### Going through crystals of four elements to match an effective hole mass

Which of 8 crystals of four elements has an effective hole mass of 1.1 mₑ, within 0.1 mₑ? To find out, we run PBEsol calculations in the unnamed code, one candidate per run.

Earlier calculations have the band gap for all the candidates, listed below.

| candidate | band gap (eV) |
|---|---|
| Al5InAs3P3 (Pm) | 1.223 |
| Zr2TiSiO8 (Cmm2) | 2.192 |
| CsKTl2O2 (P-1) | 1.262 |
| Al3In2As2P3 (R3m) | 0.821 |
| AlGa4As3P2 (I-4m2) | 1.184 |
| Si4GePbN8 (Pm) | 1.523 |
| Al2Ga4P5N (C2) | 0.875 |
| GaCuSiSe4 (I-4) | 1.423 |

Because earlier results for crystals of four elements show a larger band gap mostly paired with a larger effective hole mass, the band gap guides which candidate to try.

The search opens with Si4GePbN8, with an effective hole mass of 1.6 mₑ. The value is too high. A crystal with a smaller band gap is taken next, CsKTl2O2 (1.262 eV), and gives 1.5 mₑ. The result exceeds the target, and the search turns to a smaller band gap. The choice is AlGa4As3P2, at 1.184 eV, which yields 0.2 mₑ. This undershoots. The search turns to Al5InAs3P3, whose band gap is larger at 1.223 eV. The result is 0.3 mₑ. Between 1.223 eV and 1.262 eV: that's the band gap the wanted crystal should have, judging by the results and the rule we followed. Unfortunately, none of the untried candidates has a band gap in that interval, so there's nothing left to pick. Of the four runs we made, the one that got nearest was for CsKTl2O2, at 1.5 mₑ.